### How to pick, from point defects in crystals that contain cobalt, a crystal with a chosen defect formation energy

Our question: among 14 point defects in crystals that contain cobalt, which one has a defect formation energy of 2.159 eV, to within 0.200 eV? Each candidate is calculated separately with r2SCAN in VASP. The table below lists the maximum shift of a host atom of each candidate, taken from earlier calculations.

| candidate | crystal structure | defect | max. shift of a host atom (Å) |
|---|---|---|---|
| VAlFeCo | F-43m | Co-on-Fe antisite, cell of 32 atoms | 0.02 |
| TaCoW2 | F-43m | Ta vacancy, cell of 31 atoms | 0.06 |
| Cr2CoO4 | spinel | O vacancy, cell of 27 atoms | 0.17 |
| CoSbS | P2_13 | S-on-Sb antisite, cell of 24 atoms | 0.17 |
| CoSb3 | Im-3 | Co-on-Sb antisite, cell of 32 atoms | 0.27 |
| Co3Sn2S2 | R-3m | Sn vacancy (6-fold site), cell of 27 atoms | 0.16 |
| Co4Si3Ge | R3 | Ge-on-Si antisite, cell of 32 atoms | 0.04 |
| CoBi | NiAs type | Co vacancy, cell of 31 atoms | 0.02 |
| Co2NiS4 | spinel | S-on-Ni antisite, cell of 28 atoms | 0.21 |
| TaCo2Ru | P4/mmm | Co vacancy, cell of 31 atoms | 0.08 |
| LaCo2B2 | I4/mmm | La vacancy, cell of 24 atoms | 0.24 |
| CoS2 | Pa-3 | S vacancy, cell of 23 atoms | 0.14 |
| Co4SiGe | Pmc2_1 | Co-on-Si antisite, cell of 24 atoms | 0.06 |
| CoNi3 | Cmmm | Ni-on-Co antisite, cell of 32 atoms | 0.01 |

For point defects in crystals that contain cobalt, earlier results suggest that a larger maximum shift of a host atom usually goes with a higher defect formation energy. This helps us decide which candidate to try. The first candidate is the Co-on-Sb antisite in CoSb3, and its defect formation energy comes out as 2.727 eV. To bring the value down toward the target, we try the La vacancy in LaCo2B2, with a smaller maximum shift of a host atom of 0.24 Å. The result is 3.642 eV. The rule of thumb did not hold for the La vacancy in LaCo2B2, whose result moved away from the target. Other things besides the maximum shift of a host atom play a role, so the search goes on. To bring the value down toward the target, we try the O vacancy in Cr2CoO4, with a smaller maximum shift of a host atom of 0.17 Å. The result is 5.617 eV. For the O vacancy in Cr2CoO4 the value went the wrong way, which the rule of thumb did not predict. This shows the maximum shift of a host atom is only part of the story, and the search continues. We are above the target, so we go to the Ni-on-Co antisite in CoNi3, whose maximum shift of a host atom of 0.01 Å is smaller. This gives -0.009 eV. A linear estimate from the last two results suggests a maximum shift of a host atom of about 0.07 Å. Among the crystals still left, the Co vacancy in TaCo2Ru is nearest, at 0.08 Å. Its result is 2.060 eV. This lies within the tolerance, so the search ends with this crystal.